The aim is to determine at which biaxial strain in the (001) plane the volume per atom of MgZn2O3 (Imm2) reaches 11.509 Å³, within 0.007 Å³. This is addressed with calculations at the LDA level in SIESTA. Calculations are available only at -1.6, -0.8, 0, +0.8 and +1.6 %.

The first run, at 0 %, gives 11.481 Å³. The value obtained so far is too low. Since stretching a crystal usually gives it more volume, the next setting is +0.8 %, which gives 11.513 Å³. The value is thus close enough to the target of 11.509 Å³, and the search concludes.